Finding the strain along [110] under uniaxial stress that gives AlPtMo6 (Pm-3) a chosen uniaxial stress

Which strain along [110] under uniaxial stress gives AlPtMo6 (Pm-3) a uniaxial stress of 4.8 GPa? The tolerance is 0.9 GPa. Runs with PBEsol in VASP settle this. Runs are available only at the following settings: -3, -1.5, +1.5 and +3 %.

Run one is at -1.5 %. It gives -4.7 GPa. The result up to now is too low. The relevant fact is that more stretching needs more tensile stress. This points toward +1.5 %. At +1.5 % the value is 4.4 GPa. The tolerance is met. The search is complete after two runs.